To find a crystal with a band gap of 1.5 eV (within 0.2 eV) among 14 crystals of four elements, I ran mBJ calculations in VASP 6.6.1, one candidate after another. The structures had already been relaxed with PBE before any of these calculations. The mean atomic mass of each candidate, which was already available, is shown in the table that follows.

| candidate | structure | mean atomic mass (u) |
|---|---|---|
| ZrSi4GeN8 | P1 | 27.73 |
| CdHgSeS | Pmm2 | 106.01 |
| ZrHf2SnO8 | P-42m | 57.91 |
| YAl2InN4 | Pm | 39.21 |
| BeCd2SeS2 | P3m1 | 62.82 |
| Al4GaInN6 | Pm | 31.38 |
| RbHf2AlS6 | P4/mmm | 66.18 |
| Pb4TeSeS2 | P2/m | 137.44 |
| Zn4GaInO7 | P6_3/mmc | 42.93 |
| ScPb2BiO6 | Fm-3m | 76.43 |
| LuYAl2O6 | I-42m | 41.38 |
| BaSrZr2O6 | I-42m | 50.34 |
| Al2Au2TeSe3 | C2 | 101.55 |
| Sc4GaInN6 | Pmmm | 37.37 |

Earlier results for crystals of four elements show that those with a higher mean atomic mass mostly have a smaller band gap, and I used that to guide the choice.

LuYAl2O6 was calculated first and gave a band gap of 5.4 eV. Since the result is above the target, I picked Pb4TeSeS2, whose mean atomic mass is higher, at 137.44 u. It came out at 0.9 eV. Since the result is below the target, I picked CdHgSeS, whose mean atomic mass is lower, at 106.01 u. It came out at 1.1 eV. A linear estimate based on the last two runs points to a mean atomic mass of about 43.15 u, so I took Zn4GaInO7, whose mean atomic mass of 42.93 u is the nearest remaining. It gave 2.7 eV. Going by a straight line through the last two results, the target should lie at a mean atomic mass near 90.24 u. I chose Al2Au2TeSe3 (101.55 u), the closest of those not yet tried, and got 1.5 eV. This crystal fits the target, so no further candidates needed checking.